### Search among crystals that contain oxygen for a crystal with a given effective electron mass

Among 13 crystals that contain oxygen, a crystal with an effective electron mass of 2.09 mₑ, within 0.03 mₑ, was sought. Candidates were calculated one after another using PW91 in FLEUR. These calculations started from structures that had already been relaxed with PBEsol.

Values of minimum direct gap for each candidate, taken from earlier calculations, were as follows.

| candidate | structure | minimum direct gap (eV) |
|---|---|---|
| Ba3SeO2 | I4/mmm | 1.8 |
| HfPbO3 | cubic perovskite | 2.5 |
| Mg2Zn3O5 | Imm2 | 1.5 |
| Mg2TaAlO6 | Fm-3m | 1.7 |
| Li5AgSO2 | P4/mmm | 2.7 |
| YScAl2O6 | Fm-3m | 1.8 |
| HfTiSn2O8 | P-1 | 2.1 |
| In2O3 | R-3c | 1.3 |
| Lu2Zr2O7 | Fd-3m | 2.2 |
| ZrSiO4 | Cmmm | 1.5 |
| LaScAl2O6 | R32 | 3.8 |
| GaInAg2O4 | P2/m | 0.5 |
| Bi2SeCl2O | P-4m2 | 1.5 |

In earlier results for crystals that contain oxygen, a larger effective electron mass was mostly found where the minimum direct gap was larger. This trend guided the search. The search began with Mg2Zn3O5, whose effective electron mass came out as 0.25 mₑ. The value was too low. The search moved to a larger minimum direct gap with LaScAl2O6 (3.8 eV), which gave 2.09 mₑ. Its result lay close enough to the target of 2.09 mₑ, so this was the crystal that was looked for.